For CuI (wurtzite), the band gap depends on the strain along [0001] under uniaxial stress. We look for the setting that gives 2.58 eV, within 0.01 eV, using GLLB-SC in GPAW 26.7.0. Before these calculations, each structure had been relaxed with PBE. The available settings are limited to -0.8, 0, +0.8 and +1.6 %. Other settings cannot be computed.

The search begins at −0.8 %, and this run gives 2.61 eV. The first setting tried was the outermost one available. The value it produced was too high. Only one direction is left open. The next run uses +0.8 % and returns 2.55 eV. A straight line through the last two runs reaches the target at about 0.00 %. The nearest available setting is 0 %, which gives 2.58 eV. At 0 % we obtain 2.58 eV, and the target is met. In total the search took three runs.